To determine the pressure that gives GaN (wurtzite) a minimum direct gap of 1.77 eV (within 0.02 eV), I performed calculations with PBE in FLEUR. The available data are limited to the settings 0, 3, 6 and 9 GPa.

I started the search at 3 GPa, where the value comes out as 1.84 eV. As the value is too high and its dependence on the setting is not yet known, I made a second run at 0 GPa. It gives 1.72 eV. Between 0 GPa and 3 GPa, which are adjacent among the available settings, the result passes through 1.77 eV, but neither setting gives a value within the tolerance. I therefore report 0 GPa as the closest, with 1.72 eV. Linear interpolation places the target at about 1.2 GPa.